Runs with PET-OMat-S in UPET 0.3.1 are used to find the biaxial strain in the (001) plane that brings the volume per atom of In4CuAuSn4 (C2) to 24.885 Å³, within 0.030 Å³. The choice is limited to -0.75, 0, +0.75 and +1.5 %, since runs are possible only there.

Starting at 0 %, the value is 25.076 Å³. The value so far is too high. Since stretching a crystal usually gives it more volume, the next setting is −0.75 %, which gives 24.887 Å³. That lies close enough to the target of 24.885 Å³, and the search stops here.